We ask at which thickness of a film with (100) faces the mean nearest-neighbour distance of TaWSi4 (C2/m) reaches 2.53 Å, within 0.01 Å. We answer this with PBEsol calculations in GPAW 26.7.0. Calculations are available only at 4, 8, 12 and 16 Å.

We begin with 8 Å, which gives 2.56 Å. The result lies above the target. A second run at 4 Å is needed to find the direction. It yields 2.53 Å. The target, 2.53 Å, is thus met within the tolerance. In total the search took two runs.